The question is which of 11 crystals of space group C2/c has a band gap of 1.7 eV, to within 0.1 eV. We answer it with rev-vdW-DF2 calculations in VASP 6.6.1, one candidate at a time. We collect the mean nearest-neighbour distance of the candidates, taken from earlier calculations, in the following table.

| candidate | mean nearest-neighbour distance (Å) |
|---|---|
| PdSe2O5 | 1.77 |
| OsO4 | 1.72 |
| PdBr2 | 2.46 |
| PdCl2 | 2.32 |
| VSe4 | 2.42 |
| VO4 | 1.56 |
| MnIrBr6 | 2.48 |
| Hg2WO4 | 1.95 |
| VTe4 | 2.74 |
| FeO4 | 1.61 |
| RuO4 | 1.70 |

For crystals of space group C2/c, earlier results link a larger mean nearest-neighbour distance to a smaller band gap in most cases, which directs the search. We start with OsO4, whose band gap comes out at 3.1 eV. The value exceeds the target, and we choose PdCl2, whose mean nearest-neighbour distance is larger at 2.32 Å. It gives 0.7 eV. A linear estimate from the last two points suggests a mean nearest-neighbour distance near 2.07 Å. The closest remaining candidate is Hg2WO4, at 1.95 Å, giving 1.6 eV. The result identifies this crystal as the one sought.